This section determines the thickness of a film with (10-10) faces that gives MnCdTe2 (P-3m1) a work function of 4.59 eV, within 0.02 eV, from PBEsol calculations in SIESTA 5.4.2. All calculations use structures that we first relax with PBE. The available settings are limited to 3.7, 7.3, 11 and 14.7 Å.

At 7.3 Å, the first calculation yields 4.89 eV.

This is too high, and a single run does not show which way to go, so we add a run at 11 Å. It gives 4.90 eV.

Since the previous step goes in the wrong direction, we try 3.7 Å on the other side, which yields 4.60 eV.

This lies within the tolerance of the target, and the search ends here.